The question is at which pressure the lattice parameter a of LaNbO4 (I4_1/a) reaches 5.305 Å, within 0.005 Å. Calculations with PET-MAD-S 1.6 in UPET 0.3.1 answer it. Calculations are available only at 0, 3, 6 and 9 GPa, so the answer must be chosen from these settings.

A first calculation at 0 GPa yields 5.402 Å. The value so far is too high. Since pressure usually shortens the lattice parameters, the next run uses 3 GPa, which gives 5.365 Å.

A linear estimate places the target at about 7.9 GPa. At 9 GPa, the nearest available setting, the result is 5.304 Å. This meets the target of 5.305 Å within the tolerance, and no further runs are needed.